At which strain along [001] under uniaxial stress does the uniaxial stress of LiTiWO5 (Amm2) reach 1.8 GPa, within 0.2 GPa? I answered this with PBEsol calculations in VASP. I have -1.5, -0.75, +0.75 and +1.5 % to choose from when setting up runs, and nothing in between.

First run: +0.75 %, result 0.9 GPa. The result so far is too low. Since more stretching needs more tensile stress, I moved to +1.5 %, which gives 1.8 GPa. That is close enough to 1.8 GPa, so I ended the search here.